The question is at which biaxial strain in the (0001) plane the band gap of ScInCu2O4 (P-3m1) reaches 2.137 eV, within 0.003 eV, and HSE06 calculations in VASP are used to find it. Before these calculations, all structures had been relaxed with r2SCAN. The choice is restricted to -3, -1.5, 0, +1.5 and +3 %, since those are the only settings at which runs can be made.

A first calculation at 0 % comes out at 2.099 eV. That is lower than wanted. To find out in which direction to move, a second run was done at -3 %, with the result 2.142 eV.

With the target bracketed by -3 % and 0 %, a run at -1.5 % between them comes out at 2.129 eV. The search ends without a match. Between -3 % and -1.5 %, two adjacent settings, the result passes through 2.137 eV, but neither falls within the tolerance. The nearer of the two is -3 %, giving 2.142 eV, and a linear estimate places the target near -2.4 %.